**Which pressure brings N (Immm) to the wanted band gap**

You wanted to know at which pressure N (Immm) has a band gap of 6.4 eV, to within 0.1 eV. I ran LDA in ABINIT 10.8.3 at several settings to find out. Before these calculations, I relaxed the structures with HSE06+D3. The setup allows runs at 0, 1.5, 3 and 6 GPa, but not at any other setting.

At 0 GPa, the first result was 7.0 eV.
After the first result came back too high at an end of the range, the search could only go one way. 3 GPa was next in line and returned 6.3 eV.
That was close enough, so the search ended after two runs.